# Protocol: the strain along [010] under uniaxial stress needed for a target transverse strain of Al8Sb4As3P (C2)

Using VASP with r2SCAN, I determine at which strain along [010] under uniaxial stress the transverse strain of Al8Sb4As3P (C2) is 0.513 %, to within 0.050 %. The set of settings I can compute is fixed to -1.5, -0.75, +0.75 and +1.5 %, and no other setting can be checked.

My first calculation is at +1.5 %, with a result of −0.469 %. The result so far is too low. Since a crystal that is stretched in one direction usually shrinks across it, I move to −0.75 %, which gives 0.248 %. The linear estimate from the last two runs is about −1.58 %. The closest setting is −1.5 %. It gives 0.498 %. This is close enough to 0.513 %, so no further run is needed.